At which strain along [110] under uniaxial stress does the mean nearest-neighbour distance of Ti2TaNbRu4 (P4/mmm) come to 2.676 Å, within 0.001 Å? Calculations with PET-OMAD-S in UPET give the answer. Keep in mind that runs exist for -2, -1, 0, +1 and +2 % only.

The search begins with a run at 0 %. The result is 2.679 Å. The value so far is too high. Since stretching a crystal usually moves its atoms apart, the next run moves to -2 %, which gives 2.673 Å. The last two runs, joined by a straight line, point to about -1.0 %. The nearest available setting is -1 %. It gives 2.676 Å. Since this is within the tolerance, the search is complete.